We seek, among 14 crystals that contain tin, a crystal whose estimated Vickers hardness is 5.19 GPa to within 0.60 GPa. Each candidate is calculated in turn using GFN1-xTB in tblite 0.8.0.

From earlier calculations, the candidates have the following bulk modulus:

```
candidate         bulk modulus (GPa)
Ge7Sn (Pmn2_1)                 67.59
SiGe3Sn2 (P3m1)                64.23
Ge7Sn (P-43m)                  69.48
Si3GeSn4 (Cm)                  60.77
Si6GeSn (R3m)                  82.30
Si4SnC5 (Cm)                  194.93
Si9Sn (I-4)                    85.89
Si11Sn (Cm)                    82.37
Si5SnC6 (P3m1)                200.50
Si5SnC6 (P31m)                192.82
Si3Sn (P-4m2)                  80.36
Si3SnC4 (Pmm2)                192.55
Si2SnN4 (Imma)                214.94
Si7Ge2Sn7 (P3m1)               53.66
```

Earlier results for crystals that contain tin show that those with a higher bulk modulus mostly have a higher estimated Vickers hardness. This guides the choice of the next candidate.

Start with Si7Ge2Sn7. The result is 2.61 GPa.

This is too low, so a crystal with a higher bulk modulus is tried next: Si3Sn, whose bulk modulus is 80.36 GPa. It gives 4.96 GPa.

The result meets the target of 5.19 GPa, so this is the crystal that was looked for.